A search among crystals that contain silicon for a prescribed maximum zone-centre phonon frequency without LO shift

This search examines 13 crystals that contain silicon for a maximum zone-centre phonon frequency without LO shift of 329.2 cm⁻¹, with a tolerance of 10.0 cm⁻¹. Each candidate is calculated individually with MACE-MPA-0, using MACE. For each candidate, the mean nearest-neighbour distance is available from earlier calculations. The values are as follows.

| candidate | structure | mean nearest-neighbour distance (Å) |
|---|---|---|
| Li8SiSnO8 | Amm2 | 1.879 |
| VCoSi | half-Heusler | 2.369 |
| Zr2SiN3 | P-3m1 | 2.142 |
| Co3RuSi3Ge | R3 | 2.334 |
| PdPtRu3Si5 | P4mm | 2.564 |
| Nb2PtSi2 | Immm | 2.490 |
| CoNiPdSi6 | Imm2 | 2.351 |
| TiPdSi | P4/nmm | 2.588 |
| TaSiC2 | R3m | 1.958 |
| ZnTl2SiS4 | C2/m | 2.505 |
| Ni7PtSi8 | Cm | 2.301 |
| Ta7WSi2C6 | Cm | 2.134 |
| PdMoSi | half-Heusler | 2.519 |

The choice of candidates is guided by earlier results for crystals that contain silicon, in which a larger mean nearest-neighbour distance mostly accompanies a lower maximum zone-centre phonon frequency without LO shift.

The search begins with TaSiC2, which gives 645.4 cm⁻¹. As the result exceeds the target, the next candidate should have a larger mean nearest-neighbour distance. VCoSi, at 2.369 Å, is chosen and yields 333.1 cm⁻¹. The calculation for VCoSi gives 333.1 cm⁻¹, which meets the target. The search thus ends after two runs.